Using PBE in VASP, I search for the strain along [001] under uniaxial stress at which the uniaxial stress of ZnCd2Te3 (Cm) equals -0.407 GPa, within 0.040 GPa. For this question, I am limited to -1, -0.5, +0.5 and +1 %.

A run at -0.5 % comes first, and it yields -0.216 GPa.

My result is too high at this point. Since more stretching needs more tensile stress, the next setting should be -1 %. It gives -0.434 GPa.

That meets the tolerance, and the search is complete.